The task here is to pick out, from 10 crystals with the half-Heusler structure, one with a band gap of 1.09 eV to within 0.05 eV. The band gap is calculated one crystal after another, using PBEsol in FLEUR. The crystal structures were relaxed with PBE beforehand. Known mean atomic mass for all candidates:

```
candidate  mean atomic mass (u)
ZrCoBi                    119.7
ZrPtGe                    119.6
PtMoSi                    106.4
TiPtSn                    120.6
CeSO                       62.7
MnAuSb                    124.6
ZrCoP                      60.4
TiPtSi                     90.3
ZrCoSb                     90.6
ZrCoAs                     75.0
```

Among crystals with the half-Heusler structure, a higher mean atomic mass has mostly gone with a smaller band gap in earlier results, so the search uses that as a guide.

First candidate: PtMoSi. Its band gap comes out at 0.00 eV. Too low. Going to a lower mean atomic mass, I picked ZrCoP (60.4 u), which gives 1.28 eV. The last two results, joined by a straight line, point to a mean atomic mass of about 67.2 u. Among the candidates left, CeSO is nearest, with 62.7 u, and gives 1.12 eV. That is the one. Finished after three runs.